## Setting the volume per atom of GePbP2 (R3m) by adjusting the pressure

The volume per atom of GePbP2 (R3m) depends on the pressure, and the task is to find the setting at which it equals 25.168 Å³ within 0.200 Å³. All calculations use rev-vdW-DF2 in VASP. Only the settings 0, 1.5, 3 and 6 GPa are available for the runs.

The search begins at 0 GPa, where the result is 27.793 Å³. Pressure lowers the volume per atom, as is known from physics. With the current value too high, this fixes the side on which the next setting lies, and 3 GPa was therefore run. Its result was 25.237 Å³. This is close enough to the target to end the search, which took two runs in total.